We want the pressure at which the mean nearest-neighbour distance of AlCu2Ag (P3m1) reaches 2.545 Å, within 0.002 Å, and we find it with SevenNet-l3i5 calculations in SevenNet 0.13.0. We can only run calculations at 0, 2.5, 5 and 7.5 GPa, so those are the settings we have to work with.

We begin with 7.5 GPa, which gives 2.499 Å. Right now we are too low. Here the physics helps: pressure usually brings the atoms closer together. That points us to 5 GPa, which gives 2.514 Å. If we draw a straight line through the last two points, it reaches the target near -0.2 GPa. We run the closest available setting, 0 GPa, and get 2.546 Å. This one lands close enough to 2.545 Å, inside the tolerance, and the search ends.